### The ionisation energy across films with (100) faces: looking for a given value

Among 9 films with (100) faces, one with an ionisation energy of 5.876 eV is wanted. Results within 0.100 eV count as a match. The ionisation energy comes from HSE06@PBE calculations in GPAW 26.7.0, done for one candidate after another. Before these calculations, all structures were relaxed with r2SCAN.

For each candidate, the band gap is already known from earlier work. The table shows these values.

\begin{tabular}{lrrr}
\hline
candidate & crystal structure & film & band gap (eV) \\
\hline
RbO(100) & Immm & 12.5 Å & 2.44 \\
GaAlAs2(100) & Pmn2\_1 & 4.0 Å & 2.47 \\
ZrSeO(100) & P4/nmm & 5.5 Å & 1.82 \\
NaMgSb(100) & P4/nmm & 11.5 Å & 1.43 \\
Si3Sn(100) & P2/m & 22.8 Å, H-capped & 0.87 \\
ZnSiN2(100) & Pna2\_1 & 5.2 Å & 3.57 \\
MgHg2Te3(100) & I-4m2 & 6.9 Å & 1.69 \\
SnO2(100) & rutile & 12.1 Å & 2.99 \\
LiC(100) & Immm & 9.1 Å & 4.66 \\
\hline
\end{tabular}

Among films with (100) faces, a larger band gap mostly goes with a higher ionisation energy. This is known from earlier results. It helps us choose the next candidate. The first candidate is RbO(100). Its ionisation energy comes out as 3.292 eV. This result is too low. So the next candidate should have a larger band gap. I chose LiC(100), with a band gap of 4.66 eV. It gives 6.892 eV. This is too high. The next choice is SnO2(100), which has a smaller band gap of 2.99 eV. Its result is 9.294 eV. The result for SnO2(100) is further from the target than before. The rule of thumb predicted the opposite. So the band gap does not explain everything. The search continues from here. Since the value is too high, the search moves to a smaller band gap. The next candidate is GaAlAs2(100), with 2.47 eV. It gives 5.879 eV. The result lies within the tolerance. This crystal is the answer, found after four runs.